For MgAuPd2 (P4_2/mmc), we search for the strain along [110] under uniaxial stress that brings the volume per atom to 15.608 Å³, accepting any result within 0.005 Å³. All runs use PBEsol in VASP. Runs are available at 0, +0.5, +1 and +1.5 % and at no other settings.

Starting at +0.5 %, we get a result of 15.618 Å³. The value obtained so far is too high. Since stretching a crystal usually gives it more volume, the next run uses 0 %, which gives 15.593 Å³. The target of 15.608 Å³ is bracketed by the results of the adjacent settings 0 % and +0.5 %, and neither result lies within the tolerance. This ends the search without a match. The best available is +0.5 %, with 15.618 Å³, while a straight line between the two results gives about +0.30 % as the setting that would reach the target.